# Isotropic strain needed for a chosen volume per atom in MgSe (rock salt)

This search finds the isotropic strain for which the volume per atom of MgSe (rock salt) equals 20.5 Å³ within 0.1 Å³. Calculations: r2SCAN, the unnamed code. We can only run the calculations at 0, +0.5, +1, +1.5, +2, +2.5 and +3 %.

Starting at +2.5 % yields 22.1 Å³. Because a stretched lattice has more volume per atom, a result that is too high calls for a move toward +1 %. That run gives 21.1 Å³. From the last two runs, a straight line hits the target at roughly +0.10 %. At 0 %, the closest setting, the result is 20.5 Å³. The value is close enough. The search ends after three runs.

Below is the full list of runs, in the order they were made.

| strain (%) | volume per atom (Å³) |
|---|---|
| 2.5 | 22.1 |
| 1 | 21.1 |
| 0 | 20.5 |